**A screen of crystals that contain fluorine by density**

The target is a density of 7.541 g/cm³, within 0.300 g/cm³. There are 11 crystals that contain fluorine to choose from. Candidates are calculated one by one, using PBE in the unnamed plane-wave code.

No calculation is needed for the mean atomic mass. It is known for every candidate, as listed.

| candidate | structure | mean atomic mass (u) |
|---|---|---|
| TiCl2F | P-6m2 | 34.4 |
| Zr2SF | P4/mmm | 58.4 |
| ZrF2 | P4/mmm | 43.1 |
| AgPbF4 | P6/mmm | 65.2 |
| Sn2F | Pn-3m | 85.5 |
| ScTa3F | Cmmm | 121.4 |
| MoF | WC type | 57.5 |
| BF | CsCl type | 14.9 |
| HfNbF3 | R-3m | 65.7 |
| Na4HF3 | Pmmm | 18.7 |
| ScTa3F | P4/mmm | 121.4 |

For crystals that contain fluorine, earlier results link two properties. When the mean atomic mass is higher, the density is mostly higher. The search follows this trend.

1. The first calculation is for Zr2SF. It gives a density of 6.150 g/cm³.
2. The result is below the target. A crystal with a higher mean atomic mass is needed. HfNbF3 has a mean atomic mass of 65.7 u, and it gives 8.054 g/cm³.
3. Draw a straight line through the last two results. It reaches the target near a mean atomic mass of 63.7 u. The closest remaining candidate is AgPbF4, with 65.2 u. Its result is 7.775 g/cm³.

This is the crystal we were looking for.